At what share of Co replaced by Rh does the longitudinal speed of sound of AlCo (CsCl type) reach 7.11 km/s, within 0.05 km/s? Calculations with PBEsol in Quantum ESPRESSO 7.5 answer this question. The available runs are limited to 0, 33.3, 66.7 and 100 %.

The first run, at 66.7 %, gives 6.80 km/s. This is too low. One run does not show which way to go, so a second run follows at 33.3 %. It gives 7.11 km/s. This value is close enough to the target of 7.11 km/s. No further run is needed.